**Search among crystals of space group P-3m1 that contain selenium for a wanted bulk modulus**

Aim: among 11 crystals of space group P-3m1 that contain selenium, find one with a bulk modulus of 56.13 GPa, within 4.00 GPa. Candidates are calculated one by one with PET-OMat-S in UPET. Mean nearest-neighbour distance of each candidate, from earlier calculations:

| candidate | mean nearest-neighbour distance (Å) |
|---|---|
| Hg2SnTe2Se | 3.028 |
| Mg3TeSe2 | 2.814 |
| Mg3Te2Se | 2.894 |
| CdPb2Te2Se | 3.096 |
| Sn3SeS2 | 2.946 |
| TiMoSe2 | 2.585 |
| Pb6SeS5 | 3.013 |
| TiCrSe2 | 2.609 |
| TiWSe2 | 2.590 |
| Cd2SnTe2Se | 3.013 |
| Fe2TeSe | 2.540 |

Guide for the search: in crystals of space group P-3m1 that contain selenium, earlier results pair a larger mean nearest-neighbour distance mostly with a lower bulk modulus.

1. First candidate: Fe2TeSe, with a bulk modulus of 84.35 GPa.
2. A larger mean nearest-neighbour distance should lower the result. Candidate TiCrSe2 (2.609 Å) gives 71.60 GPa.
3. The result is too high. The next candidate is Mg3Te2Se, with a larger mean nearest-neighbour distance of 2.894 Å. It gives 50.29 GPa.
4. From a linear estimate the target lies at a mean nearest-neighbour distance of about 2.816 Å. Mg3TeSe2, with 2.814 Å, comes nearest of those left and gives 55.33 GPa.

This crystal meets the target within tolerance, found after four runs. End of search.